The aim here is to find the biaxial strain in the (0001) plane at which ZnSnO3 (R32) has a band gap of 2.799 eV, to within 0.010 eV, using GLLB-SC in GPAW. The structures used here come from a prior relaxation with PBE. The calculations are limited to a fixed set of settings, namely -2.4, -1.2, 0, +1.2 and +2.4 %.

We start at −2.4 %, which gives 2.828 eV.
With the first run already at an end of the range and its value too high, there was just one direction left to go. Moving that way to 0 % gave 2.739 eV.
A linear estimate from the last two results puts the target near −1.6 %. We therefore run at −1.2 %, the closest available setting, and obtain 2.794 eV.
This is close enough to the target of 2.799 eV, within the tolerance, and the search ends after three runs.

The table below lists all of these runs in the order in which they were made.

```
strain (%)	band gap (eV)
-2.4	2.828
0	2.739
-1.2	2.794
```